This section seeks, among 12 point defects in crystals that contain oxygen, a crystal whose change in volume per atom equals -1.8 % to within 0.1 %, with each candidate calculated in turn using PET-OMAD-S+D3(BJ) as implemented in UPET 0.3.1. The table below gives the distance to the site's neighbours of the candidates, taken from earlier calculations.

```
candidate   crystal structure                                                               defect  mean distance to neighbours (Å)
TiO2                 P4_2/mnm  Al-doped, +1.2% biaxial strain in the (001) plane, cell of 24 atoms                             1.93
Ba2ScNbO6               Fm-3m                                                             16.7% Cl                             2.47
KNaTa2O6               P4/mmm                                           Nb-doped, cell of 30 atoms                             1.97
ZrHfO4                   Cmmm                                                             12.5% Ga                             2.02
LiInO2                 P4/nmm                      25% Mg, +1.5% biaxial strain in the (001) plane                             1.92
GeSn3O8                  Cmmm                                           Ga-doped, cell of 24 atoms                             2.00
Mg2ZnCdO4                Amm2                                           Ga-doped, cell of 32 atoms                             1.87
BaSrZr2O6                Imm2                                                              8.33% F                             2.19
SiGe3O8                  Pmmm                                           Ga-doped, cell of 48 atoms                             1.91
Ba2HfPbO6              P4/mmm                                           Sb-doped, cell of 40 atoms                             2.00
MgZn3Cd2O6                 C2                                                               25% Sb                             2.12
Ba2ZrTiO6               Fm-3m                                           Sc-doped, cell of 40 atoms                             2.05
```

The choice of candidates is guided by earlier results for point defects in crystals that contain oxygen, in which the change in volume per atom is mostly larger where the distance to the site's neighbours is larger.

Starting with Al-doped TiO2, the calculation gives a change in volume per atom of -0.5 %. The result lies above the target, so the next candidate should have a smaller distance to the site's neighbours. This is Ga-doped Mg2ZnCdO4, whose distance to the site's neighbours is 1.87 Å, and it yields -1.9 %. It follows that this is the crystal being looked for, found after two runs.